This search varies the strain along [100] under uniaxial stress for Ba2RuSnO6 (P4/mmm). The target is a transverse strain of 0.6 %, give or take 0.1 %. The calculations use PET-OMat-S in UPET. Calculations can be done for -2, -1, +1 and +2 % and for no other setting.

At -1 %, the first run yields 0.3 %.

The value so far is too low. We know that a crystal that is stretched in one direction usually shrinks across it. This points to -2 % as the next setting. It gives 0.6 %. The tolerance is met, so the search ends. It took two runs in total.